Which of 15 crystals of space group C2/m has a mean nearest-neighbour distance of 2.1393 Å, within 0.0300 Å? Candidates are calculated one at a time with MACE-MPA-0+D3(BJ) in MACE.

The table gives the known mean atomic mass for every candidate.

```
candidate   mean atomic mass (u)
AlIn4N5                     55.6
YIn2Cu3O6                   50.4
Mg2SiGeO6                   24.5
Zn2GeSn2O8                  43.8
YSc4InN6                    39.0
Al4GeO8                     23.7
NiPS3                       37.2
Ca3MnO4                     29.9
Sc2O3                       27.6
K2LaYTe4                   102.1
CdCu2SnO4                   52.8
ZrHfSn2S8                   63.6
Sc4AlGaN6                   30.0
Rb3GaO3                     53.4
Hf2In2O7                    63.5
```

Earlier results for crystals of space group C2/m show that those with a higher mean atomic mass mostly have a larger mean nearest-neighbour distance. This guides the choice among the candidates.

The first calculation, for K2LaYTe4, gives 3.2023 Å. The value lies above the target. The next choice is YSc4InN6, with a lower mean atomic mass of 39.0 u. It gives 2.2303 Å. The last two results, joined by a straight line, point to a mean atomic mass of about 33.1 u. Sc4AlGaN6 is nearest among those left (30.0 u) and gives 2.1586 Å. This crystal is the one that was sought. Its value matches the target of 2.1393 Å within the tolerance.